Selecting from crystals of space group Pmmm by mean nearest-neighbour distance

Among 16 crystals of space group Pmmm, the aim is a mean nearest-neighbour distance of 1.9599 Å within 0.0300 Å. Candidates are calculated one after another with SevenNet-l3i5 in SevenNet.

For each candidate, the table gives the known mean atomic mass.

| candidate | mean atomic mass (u) |
|---|---|
| MnFeNi2 | 57.04 |
| NiAg2Pd | 95.21 |
| In2Pt10SeC | 162.24 |
| TiAl4CoNi2 | 41.51 |
| CdSiH3F3 | 25.06 |
| NiCu3 | 62.33 |
| Al6NiRh3Ru2 | 60.95 |
| Ti3Al5 | 34.81 |
| HfTi3Si4 | 54.30 |
| HfNb3O8 | 48.77 |
| MnFeCoPt | 91.20 |
| Co2AgIr | 104.49 |
| Cr3GaB4 | 33.62 |
| Cd2Sn2TeS3 | 85.75 |
| Nb2CN | 52.96 |
| Al6NiRh3Ir2 | 76.15 |

Guiding the choice is a trend seen in earlier results for crystals of space group Pmmm: a higher mean atomic mass mostly goes with a larger mean nearest-neighbour distance.

The search begins with HfTi3Si4, which gives 2.6532 Å. With the value above the target, CdSiH3F3 is tried next for its lower mean atomic mass of 25.06 u. The result is 1.7319 Å. Next is Cr3GaB4, with a mean atomic mass of 33.62 u, closest among the remaining candidates to the estimate of 32.30 u from a straight line through the last two results. It gives 1.9711 Å. Since the result falls within the tolerance of the target, this crystal is the answer and the search ends.